For Hf3TiTe8 (P2/m), the share of Hf replaced by Zr is changed until the density is 8.1 g/cm³, within 0.1 g/cm³. All runs are done with PBE+D3(BJ) in GPAW. Only the values 0, 33.3, 66.7 and 100 % can be sampled in the calculations.

The search begins at 66.7 %, which gives 7.2 g/cm³. The result is below the target. A single run cannot show the direction, so the next run is at 33.3 %. It gives 7.6 g/cm³. The direction was right, but the step was too small. A run further on, at 0 %, gives 8.1 g/cm³. The value is within the tolerance. No further runs are needed. The search took three runs.